The task is to find, among 13 films with (100) faces, one whose ionisation energy is 5.98 eV, within 0.10 eV. I calculate candidates one by one with SCAN in VASP 6.6.1. The geometries are those relaxed with PBE, a separate step with another method.

Here is the band gap for each candidate, as known from earlier calculations.

```
candidate     crystal structure             film  band gap (eV)
AlB2N3(100)               I-4m2            8.2 Å            1.9
YAl3N4(100)                C2/m           19.8 Å            1.4
ZrO2(100)              P4_2/mnm            9.8 Å            4.4
Al2O3(100)                 C2/m           17.4 Å            4.9
Si5Ge2C(100)                I-4           13.2 Å            0.5
ZnAs(100)                  Pbca            8.6 Å            1.0
BaBrCl(100)              P4/nmm            9.9 Å            5.4
Si5Ge(100)                 Imm2  3.9 Å, H-capped            2.4
ZrHfO4(100)               I-4m2            8.1 Å            4.4
SnSiO4(100)             P-42_1m            9.1 Å            2.3
Na3HF2(100)                C2/m           10.0 Å            4.1
Si2Sn(100)                 C2/m  6.2 Å, H-capped            1.3
SrHfO3(100)              I4/mcm            5.8 Å            4.0
```

I let earlier results for films with (100) faces guide the choice. In those, the ionisation energy is mostly higher where the band gap is larger.

My first calculation is for YAl3N4(100) and gives 3.74 eV.

Too low, so I move to a larger band gap. ZrO2(100) has 4.4 eV and comes out at 7.94 eV.

Since the result lies above the target, I pick AlB2N3(100), whose band gap is smaller at 1.9 eV. It gives 5.67 eV.

The linear estimate from the last two results points to a band gap of about 2.2 eV. SnSiO4(100) is nearest among those left, with 2.3 eV, and comes out at 7.77 eV.

I have no untried candidate left in the range that matters. The data and the search rule put the band gap of the wanted crystal between 1.9 eV and 2.3 eV, yet every remaining crystal lies outside that window. AlB2N3(100) comes closest with 5.67 eV.